The aim was to identify, among 10 crystals that contain barium, a crystal whose band gap equals 2.4 eV to within 0.1 eV. Calculations at the PBE level were run with FLEUR MaX-R8.1 for one candidate at a time. All structures had been relaxed previously, using PBEsol. For all candidates, the mean atomic mass was known beforehand. The values are given below.

| candidate | mean atomic mass (u) |
|---|---|
| BaSrZrSnO6 (Pmmm) | 53.1 |
| BaSrPb2O6 (P4/mmm) | 73.5 |
| Ba3Ca3Hg4 (Amm2) | 133.5 |
| BaSrHf2O6 (I-42m) | 67.8 |
| BaZr3 (Fm-3m) | 102.8 |
| BaIn2AgIr (I4mm) | 133.4 |
| Ba2SnPbO6 (P4/mmm) | 69.7 |
| BaLiH3 (cubic perovskite) | 29.5 |
| Ba2SeO (P4/mmm) | 92.4 |
| BaZr2PbO6 (Pmm2) | 62.3 |

The selection is guided by earlier results for crystals that contain barium, in which a higher mean atomic mass mostly went with a smaller band gap. The calculations began with Ba2SeO, whose band gap came out as 1.5 eV. The value falls short of the target. Accordingly, BaSrPb2O6, whose mean atomic mass is lower at 73.5 u, was calculated next and yielded 0.0 eV. Against expectation, the value for BaSrPb2O6 lies further from the target. Evidently the mean atomic mass does not determine the outcome alone. The search was continued. Since the last result was too low, a candidate with a lower mean atomic mass was taken. For BaLiH3 (29.5 u), 2.4 eV was obtained. This crystal is therefore the one that was sought, and the search is ended.